Question: at what pressure does the mean nearest-neighbour distance of Cu (fcc) reach 2.555 Å, within 0.002 Å? I answered this with MACE-MPA-0 calculations in MACE. Only 0, 1.5, 3 and 6 GPa can be run, and nothing in between.

A first run at 1.5 GPa yields 2.564 Å.

Current result: too high. Pressure usually brings the atoms closer together, so the correction points one way, and 3 GPa is the next run. It gives 2.555 Å.

The target was 2.555 Å, and this result is within the tolerance, which ends the search.